To identify a crystal with a formation energy of −1.6505 eV/atom (tolerance 0.1000 eV/atom) among 10 crystals that contain lutetium, candidates were calculated sequentially with PBE in VASP.

Values of volume per atom for each candidate, from earlier calculations, are listed below.

```
candidate               volume per atom (Å³)
Lu3TlFe6Ni2 (P6_3/mmc)                  15.7
LuFePt (Imma)                           17.1
LuCoSn4 (Cmmm)                          22.9
LuAgSO (I-4m2)                          17.5
LuYAl2O6 (P-3m1)                        11.7
LuFeAg2O4 (C2/m)                        14.2
LuCuPF (R3m)                            15.7
Lu2MgO4 (I4/mmm)                        11.6
Lu2Co12Ge7 (P-6)                        13.3
LuGa3O6 (R3)                            10.9
```

The selection uses a trend from earlier results for crystals that contain lutetium: where the volume per atom is larger, the formation energy is mostly higher. The search starts with LuAgSO, which gives −1.5275 eV/atom. The result exceeds the target. The next candidate has a smaller volume per atom: LuFePt (17.1 Å³), which gives −0.7397 eV/atom. For LuFePt, the value shifted in the wrong direction. The volume per atom therefore does not determine the result alone, and further candidates are needed. Since the value is above the target, LuFeAg2O4 is chosen next for its smaller volume per atom of 14.2 Å³. It yields −1.5567 eV/atom. The result matches the target, which identifies this crystal as the one sought and ends the search.